# Selecting, from films with (001) faces that contain oxygen, a crystal of given band gap

Which of 10 films with (001) faces that contain oxygen has a band gap of 2.24 eV, within a tolerance of 0.10 eV? To answer this, the band gap of individual candidates is calculated in turn with r2SCAN in VASP. Values of the mean nearest-neighbour distance, obtained in earlier calculations, are available for all candidates and are given below.

| candidate | crystal structure | film | mean nearest-neighbour distance (Å) |
|---|---|---|---|
| MgGeO2(001) | Pnma | 5.0 Å | 1.877 |
| Al2O3(001) | C2/m | 10.9 Å | 1.760 |
| Ta2O5(001) | C2/c | 8.0 Å | 1.845 |
| MgO(001) | rock salt | 12.6 Å | 2.092 |
| CsClO4(001) | F-43m | 12.1 Å | 1.756 |
| Sb2O3(001) | Pccn | 8.1 Å | 1.991 |
| Al2Si2O7(001) | C2/c | 8.8 Å | 1.633 |
| Ag4WO4(001) | I4/mmm | 4.8 Å | 2.106 |
| CaMoO4(001) | I4_1/a | 11.3 Å | 1.879 |
| AgReO4(001) | I4_1/a | 11.3 Å | 1.875 |

The choice of candidates draws on earlier results for films with (001) faces that contain oxygen, which indicate that a larger mean nearest-neighbour distance mostly goes together with a smaller band gap.

1. For MgGeO2(001), the first crystal considered, the band gap comes out as 3.34 eV.
2. Since the result exceeds the target, the next candidate is chosen with a larger mean nearest-neighbour distance. This is Sb2O3(001), with a mean nearest-neighbour distance of 1.991 Å, and its calculation yields 2.31 eV.

With this result, the crystal sought has been found, the target of 2.24 eV having been met after two runs.